Matching a wanted minimum direct gap within films with (001) faces

The task is to pick out, from 12 films with (001) faces, one with a minimum direct gap of 2.536 eV within 0.200 eV. The candidates are calculated singly with PBEsol in VASP.

From previous calculations we know the mean nearest-neighbour distance for every candidate. Here they are:

| candidate | crystal structure | film | mean nearest-neighbour distance (Å) |
|---|---|---|---|
| Bi2O3(001) | P-42_1c | 11.1 Å | 2.13 |
| BaZrS3(001) | Pnma | 13.9 Å | 2.57 |
| ScGaO3(001) | Pnma | 7.5 Å | 1.96 |
| LiScTe4(001) | P2_1/c | 10.4 Å | 2.79 |
| ScTaO4(001) | P2/c | 10.2 Å | 1.93 |
| ZrO2(001) | rutile | 8.1 Å | 2.01 |
| TaAgS3(001) | Pnma | 18.4 Å | 2.36 |
| NaMgAs(001) | P4/nmm | 14.2 Å | 2.82 |
| BiVO4(001) | I4_1/a | 5.8 Å | 1.81 |
| LiF(001) | rock salt | 16.0 Å | 1.99 |
| HfSnO4(001) | P2_1/c | 5.3 Å | 1.97 |
| Na2SO4(001) | Fddd | 9.3 Å | 1.73 |

We lean on earlier results for films with (001) faces, in which a larger mean nearest-neighbour distance mostly goes together with a smaller minimum direct gap.

1. First up is NaMgAs(001), with a minimum direct gap of 1.049 eV.
2. Since we fell short, the next candidate is BaZrS3(001), whose mean nearest-neighbour distance is smaller at 2.57 Å. It comes out at 0.951 eV.
3. The result for BaZrS3(001) moved away from the target, against the rule of thumb, so the mean nearest-neighbour distance is not all that matters. We carry on with the search. Since we fell short, the next candidate is Bi2O3(001), whose mean nearest-neighbour distance is smaller at 2.13 Å. It comes out at 1.835 eV.
4. Going by a linear estimate from the last two results, the target lies at a mean nearest-neighbour distance of about 1.78 Å. The best match left is BiVO4(001) at 1.81 Å, giving 2.702 eV.

That matches the target of 2.536 eV, so this crystal is our answer and the search is done.